For Cu3Ag3Sn2 (Pmm2), we want the biaxial strain in the (001) plane that gives a mean nearest-neighbour distance of 2.7154 Å within 0.0010 Å. Calculations with PBEsol in the unnamed code settle this. The set of possible settings is limited to -3, -2, -1 and 0 %.

The search begins with a run at 0 %, which gives 2.7298 Å. Because stretching a crystal usually moves its atoms apart, a value that is too high calls for -2 % next. This run gives 2.7153 Å. That is within the tolerance, which ends the search after two runs.